## A target band gap among crystals that contain nitrogen

Using PBEsol in GPAW, we calculate the band gap of 14 crystals that contain nitrogen one at a time until one reaches 0.48 eV, within 0.06 eV. Before these calculations, the structures were relaxed with PBE, which is not the method used for the values themselves. Each candidate's mean atomic mass is known already. These values are listed below.

```
candidate   structure  mean atomic mass (u)
TaNbN          P4/nmm                  96.0
Y3Al3In2N8         Cm                  43.1
GaIn2N3        Cmc2_1                  56.9
Sr2TaInN4        C2/m                  65.9
RbScFeN2        P-4m2                  42.9
ScGaN2           Pmmn                  35.7
Ba6SiTeN2       P-6m2                 100.8
ZnSiN2            R3m                  30.4
Al3GaP2N2          Pm                  30.1
Si5PbN8            Pm                  32.8
GeSnN2           Ima2                  54.8
Sc2InN3          C2/m                  41.1
AlGa5P2N4        P3m1                  41.1
HfTa2W4N7        C2/m                  98.1
```

To decide which candidate to try, we rely on earlier results for crystals that contain nitrogen, in which those with a higher mean atomic mass mostly have a smaller band gap.

We start with GeSnN2 and obtain a band gap of 0.74 eV. The result is too high, so we pick Sr2TaInN4, which has a higher mean atomic mass of 65.9 u. Its calculation gives 0.46 eV. The search is thus finished after two runs, since this crystal is the one we set out to find.